Goal: a density of 3.333 g/cm³ (tolerance 0.040 g/cm³) for CN (Pnnm), by adjusting the share of C replaced by Si. Method: PBEsol in the unnamed code. Calculations can be carried out at 0, 25, 50, 75 and 100 % and at no other setting.

The first run, at 0 %, gave 3.526 g/cm³. Because the first result was too high at the extreme setting, only one side of the range is left to search. I took 25 % next and obtained 3.360 g/cm³. The result lies within the tolerance of the target, so no further runs are needed.